This search asks which pressure gives Sr2TaBiO6 (Pmm2) a density of 6.7 g/cm³, with a tolerance of 0.1 g/cm³. The answer comes from a series of calculations with r2SCAN in VASP 6.6.1. Only 0, 2, 4 and 6 GPa are available as settings for the runs, and any answer must be chosen from among them.

We begin with a first run at 0 GPa, which gives 6.5 g/cm³.

Since the result so far is too low and since pressure raises the density, the sensible next step is 2 GPa. Running it gives 6.7 g/cm³. That result is close enough to the target, 6.7 g/cm³, and the search ends after two runs.